PBEsol calculations in FLEUR, one candidate at a time, are used to find which of 11 crystals that contain aluminium has a band gap of 0.81 eV to within 0.20 eV. Geometry relaxation was done separately, with PBE. The table lists the mean atomic mass, known beforehand, for each candidate.

```
candidate,structure,mean atomic mass (u)
ScAlInN3,I4mm,38
AlCo3,Cu3Au type,51
Al2PN,Pmc2_1,25
Zr3TiAl3Ga,Pm,59
AlGa2In3As4P2,C222,73
ZrAlB4,Pmmm,27
GaAl3N4,P3m1,26
Ta2Al3Ru3,Pmmm,93
YAlO3,R32,33
Al3GaP4,P-43m,34
YAl3O6,R3,27
```

Earlier results for crystals that contain aluminium show that those with a higher mean atomic mass mostly have a smaller band gap. This guides the choice of the next candidate.

The first candidate is YAlO3. Its band gap comes out as 4.02 eV. Too high. AlGa2In3As4P2, whose mean atomic mass is 73 u, is higher in mean atomic mass and gives 0.20 eV. From the last two results on a straight line, the target lies at about 67 u in mean atomic mass. The run on Zr3TiAl3Ga (59 u) gives 0.00 eV. The rule of thumb fails for Zr3TiAl3Ga: its result moved away from the target. So mean atomic mass is not the only factor. The search goes on. To bring the value up, AlCo3 is chosen for its lower mean atomic mass (51 u). Result: 0.00 eV. Below target. Next is ScAlInN3, with a lower mean atomic mass of 38 u: 0.81 eV. This crystal meets the target within the tolerance. The search stops here.